# Setting the lattice parameter a of Pd (fcc) through the share of Pd replaced by Pt

For Pd (fcc), the aim is to find the share of Pd replaced by Pt at which the lattice parameter a becomes 3.9010 Å, within 0.0020 Å. This was done with PET-OMAD-S, using UPET 0.3.1. I should say that runs are possible at 0, 25, 50, 75 and 100 % and at nothing in between.

Starting at 25 %, the result was 3.8806 Å. That is too low, and from one run alone it isn't clear which way to go, so the second run was at 75 %. It gave 3.9004 Å. This result is close enough to 3.9010 Å, so no further runs are needed. The search took two runs in total.